Which of 11 crystals of space group Cm that contain phosphorus has a band gap of 0.140 eV within 0.030 eV? Candidates are calculated one after the other with PBEsol in GPAW 26.7.0. The input structures were relaxed with PBE prior to this work. For all candidates the mean atomic mass is available in advance:

\begin{tabular}{lr}
\hline
candidate & mean atomic mass (u) \\
\hline
Ga4Sb4As3P5 & 72 \\
Ta2Nb2AsP3 & 89 \\
AlGa5Sb5P & 85 \\
GaIn3P4 & 67 \\
GaIn5As4P2 & 84 \\
Ga2AsP & 61 \\
Al6Sb3As2P & 59 \\
Al2In2AsP3 & 56 \\
Al3In3Sb4AsP & 85 \\
Al2Ga4Sb2AsP3 & 62 \\
In4AsP3 & 78 \\
\hline
\end{tabular}

For crystals of space group Cm that contain phosphorus, earlier results indicate that a higher mean atomic mass mostly goes with a smaller band gap. The next candidate is chosen on this basis.

First run: Ga2AsP, with a band gap of 0.724 eV.

The result exceeds the target. The next candidate has a higher mean atomic mass: GaIn5As4P2 (84 u), which gives 0.000 eV.

The linear estimate is a mean atomic mass of about 80 u. Among the candidates not yet calculated, In4AsP3 is closest with 78 u. It gives 0.156 eV.

This is the required crystal. The search is complete after three runs.